To find the biaxial strain in the (0001) plane that gives MgCN2 (R-3m) a minimum direct gap of 5.798 eV (within 0.020 eV), I ran a series of HSE06@PBE calculations in GPAW 26.7.0. The atomic positions and cell shapes were taken from a prior r2SCAN relaxation. Only the following settings can be run: -1.2, 0, +1.2 and +2.4 %.

The first calculation is at 0 % and yields 5.864 eV. Too high so far. To see which way the value moves, a second run at +2.4 % is needed, and it gives 5.652 eV.

A linear estimate based on the last two runs suggests +0.7 %. The closest setting is +1.2 %, and the calculation there gives 5.757 eV. The neighbouring settings 0 % and +1.2 % give results on either side of 5.798 eV, but both miss the tolerance, and there is nothing in between to try. The better of the two is +1.2 %, with 5.757 eV. Linear interpolation between them suggests the target would be reached at about +0.7 %.

To keep track, this table collects each run mentioned above in chronological order.

<table>
<tr><th>strain (%)</th><th>minimum direct gap (eV)</th></tr>
<tr><td>0</td><td>5.864</td></tr>
<tr><td>2.4</td><td>5.652</td></tr>
<tr><td>1.2</td><td>5.757</td></tr>
</table>